### The biaxial strain in the (001) plane at which TiNi2PdSi4 (Pm) reaches a given volume per atom

For TiNi2PdSi4 (Pm), the question is which biaxial strain in the (001) plane brings the volume per atom to 12.93 Å³, within 0.01 Å³. Runs with LDA in VASP 6.6.1 settle it. We are restricted to the settings -3, -2, -1 and 0 %, since these are the only ones for which calculations can be run.

We begin at −3 % and obtain 12.84 Å³. It helps here to recall that stretching a crystal usually gives it more volume. The value obtained so far is too low, so the next run uses −1 %, on the side this indicates, and yields 13.03 Å³. Drawing a straight line through the last two results, we expect the target at about −2.1 %. The closest setting we can use is −2 %. It gives 12.93 Å³. The target of 12.93 Å³ is thus met within the tolerance, and the search ends.

The table below lists every run described above, in the order in which it was made.

| strain (%) | volume per atom (Å³) |
|---|---|
| −3 | 12.84 |
| −1 | 13.03 |
| −2 | 12.93 |